# Finding the pressure that gives AgPN2 (I-42d) the change in volume per atom we want

The question here is simple: which pressure gives AgPN2 (I-42d) a change in volume per atom of −5.17 %, to within 0.20 %? We answer it step by step with PBEsol calculations in the unnamed plane-wave code. We are limited to a fixed set of settings here, namely 4, 8, 12 and 16 GPa, so no other values can be chosen.

At 16 GPa, the first run comes out at −6.63 %. Our first run sat at one end of the range of settings, and the value it gave was too low. The only way forward is towards the other end, so we try 8 GPa next and obtain −3.62 %. A straight line through the last two runs reaches the target at about 12.1 GPa. The nearest setting available is 12 GPa, which gives −5.19 %. That falls within the tolerance, and the search is complete.